### Crystals that contain copper: selection by Grüneisen parameter

Which of 13 crystals that contain copper has a Grüneisen parameter of 2.96, within 0.06? Candidates are run in turn with PBEsol in VASP 6.6.1. Table of bulk moduli for all candidates, taken from earlier calculations:

| candidate | structure | bulk modulus (GPa) |
|---|---|---|
| CuAu3 | Cu3Au type | 173 |
| TiAlCu | I4mm | 133 |
| LiAlCu2 | Heusler | 97 |
| GaCuTe2 | I-42d | 56 |
| AlCuTe2 | I-42d | 58 |
| TlCuSe2 | I-42d | 56 |
| Al4Cu | I4/mmm | 97 |
| TiZnCu2 | Heusler | 148 |
| YCu2Sn | Heusler | 100 |
| GaIn2Cu3O6 | C2/m | 144 |
| GaInCu2Se4 | I-4 | 66 |
| ScGa2Cu3O6 | C2/m | 158 |
| In2CuAgTe4 | I-4 | 47 |

The choice of candidates follows a trend seen earlier for crystals that contain copper. Where the bulk modulus is higher, the Grüneisen parameter is mostly larger as well.

First candidate: ScGa2Cu3O6. Calculated Grüneisen parameter: 0.86. Since the result is below target, CuAu3 is chosen for its higher bulk modulus of 173 GPa. It gives 2.94. This is the crystal that was looked for, and the search ends.